Finding the shear strain between [110] and [001] at which NiPt3 (Cu3Au type) reaches a given mean nearest-neighbour distance

The task is to find the shear strain between [110] and [001] that brings the mean nearest-neighbour distance of NiPt3 (Cu3Au type) to 2.6754 Å, within 0.0040 Å. Each run is a calculation with vdW-DF-C09 in SIESTA. The choice of setting is limited. A run can be made at 0, +2.25, +4.5 and +6.75 % only.

The first run, at +2.25 %, gives 2.6855 Å. The value is above the target. The direction to move is not yet known, so we try +4.5 %. The result is 2.6641 Å. No available setting meets the target. The results for +2.25 % and +4.5 % enclose 2.6754 Å, yet both fall outside the tolerance. Of these, +2.25 % comes nearest, with 2.6855 Å. Linear interpolation places the target at about +3.3 %.